A worked search through crystals of space group I-4m2 that contain oxygen for a given band gap

The question is which of 9 crystals of space group I-4m2 that contain oxygen has a band gap of 3.32 eV, within 0.10 eV. It is answered by calculating the band gap of the candidates one by one, with PBE in CP2K 2026.2. The formation energy of each candidate is known from earlier calculations and is listed in the following table.

| candidate | formation energy (eV/atom) |
|---|---|
| YTaSi2O8 | −2.94 |
| NbWO4 | −2.13 |
| VWO4 | −2.14 |
| ScTaSi2O8 | −2.90 |
| CdNi4HgO8 | −0.75 |
| LaTaSi2O8 | −2.77 |
| Zr2SiGeO8 | −2.83 |
| YTaSiGeO8 | −2.62 |
| SnSiO4 | −1.78 |

For crystals of space group I-4m2 that contain oxygen, the formation energy and the band gap have mostly moved in opposite directions in earlier results: a higher formation energy went with a smaller band gap. The next candidate is chosen on this basis.

1. First, CdNi4HgO8 is calculated, and a value of 0.00 eV is found.
2. The value is too low. The next candidate is therefore NbWO4, whose formation energy of −2.13 eV/atom is lower, and 0.00 eV is found for it.
3. The result lies below the target. For this reason YTaSi2O8 is taken next, as its formation energy is lower (−2.94 eV/atom). A value of 3.29 eV is obtained.

The target, 3.32 eV, is met within the tolerance, so the search ends with this crystal after three runs.